The question here is at which biaxial strain in the (001) plane the mean nearest-neighbour distance of LaMn2Ge2 (I4/mmm) reaches 2.5994 Å, within 0.0020 Å. I answered it with MACE-MPA-0 calculations in MACE. I should say that runs are possible at -4.5, -3, -1.5 and 0 % and at nothing in between.

At 0 %, the first calculation gave 2.6160 Å. The value so far is too high. Since stretching a crystal usually moves its atoms apart, the next setting belongs on the side that corrects this, so I tried -3 %, which gives 2.5859 Å. A straight line through the last two runs reaches the target at about -1.7 %. The nearest setting available is -1.5 %, which gave 2.6004 Å. That meets the target within the tolerance, so there was no need to go further. In all, the search used three runs.